The aim is to identify, among 13 crystals of space group P3m1, one with a band gap of 3.458 eV within 0.100 eV, and to this end the candidates are calculated one at a time with TASK in GPAW. The crystal structures used in these calculations had previously been relaxed with PBEsol.

The mean atomic mass of each candidate is already known and is listed in the table below.

| candidate | mean atomic mass (u) |
|---|---|
| AlGa5N6 | 38 |
| HgCdTe2 | 142 |
| CdHg2PbSe4 | 130 |
| In2SbAs | 107 |
| ZnBeSe2 | 58 |
| Ga2SbAs | 84 |
| Al2SbAs | 63 |
| CdHgTeS | 118 |
| AlGaInP3 | 51 |
| MgZn2CdSe4 | 73 |
| Al7GaN8 | 23 |
| SiGe3 | 61 |
| ZnCdHgSe3 | 103 |

For crystals of space group P3m1, earlier results indicate that a higher mean atomic mass mostly comes with a smaller band gap. This relation is used to direct the search.

The first candidate is CdHgTeS, and its band gap is calculated to be 0.725 eV. This falls short of the target, and the search therefore turns to a crystal with a lower mean atomic mass, namely AlGaInP3 (51 u). Its result is 2.183 eV. Since this is too low, a crystal with a lower mean atomic mass is taken next: Al7GaN8, with a mean atomic mass of 23 u, which gives 5.002 eV. A linear estimate based on the last two results suggests a mean atomic mass of about 38 u. Of the remaining crystals, AlGa5N6 (38 u) lies nearest to this, and its result is 3.416 eV. This crystal is therefore the one that was sought, and the search ends here.